**Adjustment of share of Ga replaced by Al to reach a set band gap for InGaZnO4 (R3m)**

For InGaZnO4 (R3m), the share of Ga replaced by Al giving a band gap of 1.07 eV, to within 0.03 eV, was sought through a series of calculations with PBE in VASP. The available settings were limited to 0, 33.3, 66.7 and 100 %, and no runs were made at other values.

A first calculation at 33.3 % yielded 1.31 eV. Because the value was too high and the direction of change was not yet known, 100 % was tried next, with a result of 1.74 eV. Since the value had moved away from the target, 0 %, on the other side, was tried next and gave 1.08 eV. The target of 1.07 eV was thereby met within the tolerance, and the search ended after three runs.

All runs were recorded in the table below, in the order in which they were carried out.

| share replaced (%) | band gap (eV) |
|---|---|
| 33.3 | 1.31 |
| 100 | 1.74 |
| 0 | 1.08 |